The aim is to find the share of Ti replaced by Ge that brings the mean nearest-neighbour distance of TiO2 (P6_222) to 1.806 Å, to within 0.002 Å. Each run is a calculation with vdW-DF-cx in SIESTA 5.4.2. Calculations are available only at 0, 33.3, 66.7 and 100 %.

A first run at 66.7 % yields 1.766 Å. The value is too low, and a single run does not tell which direction to take, so a second run follows at 0 %, giving 1.807 Å. The result is within the tolerance, and with that the search is complete after two runs. An interpolation between runs places exactly 1.806 Å at about 1.6 %.